Tuning the volume per atom of InBSbN (P3m1) by biaxial strain in the (11-20) plane

For InBSbN (P3m1), we need the biaxial strain in the (11-20) plane at which its volume per atom comes to 17.320 Å³ within 0.030 Å³. We find it with PBEsol runs in VASP. The available settings are -0.75, 0, +0.75 and +1.5 %, and runs are limited to these.

First, at 0 %: 17.137 Å³. Next comes +0.75 %, chosen because stretching a crystal usually gives it more volume and the value so far is too low. This run gives 17.320 Å³. This lies within the tolerance of the target, so the search ends after two runs.